### TiNbCN (P3m1) and thickness of a film with (11-20) faces: a step-by-step search for a wanted mean nearest-neighbour distance

Suppose we want the mean nearest-neighbour distance of TiNbCN (P3m1) to be 2.028 Å, within 0.001 Å. At which thickness of a film with (11-20) faces does this happen? We find out through calculations with PBEsol, run in Quantum ESPRESSO. Only 4.4, 5.9, 7.4 and 8.9 Å are available as settings for the runs, and any answer must be chosen from among them.

At 4.4 Å, the starting point of the search, the result is 2.026 Å. Since the first run sat at the edge of the available settings and its value was too low, all remaining candidates lie on one side. Of these, 5.9 Å comes next, and it gives 2.029 Å. That result is close enough to the target, 2.028 Å, and the search ends after two runs.